Choosing the strain along [001] under uniaxial stress that gives Y3AlGaIn3N8 (Cm) a wanted density

This search concerns Y3AlGaIn3N8 (Cm) and its density. The target is 6.949 g/cm³, with a tolerance of 0.005 g/cm³. The setting to vary is the strain along [001] under uniaxial stress, and the runs use PET-OMAD-S in UPET. Runs can be carried out at -1.2, 0, +1.2 and +2.4 % and at no other settings.

The search starts at 0 %. The result is 6.917 g/cm³. At this point the value is too low. The relevant fact is that stretching a crystal usually lowers its density. This points to -1.2 % as the next setting. The run gives 6.951 g/cm³. This is within the tolerance of the target. The search stops here. Between the runs, the value would be exactly 6.949 g/cm³ at about -1.13 %, by interpolation.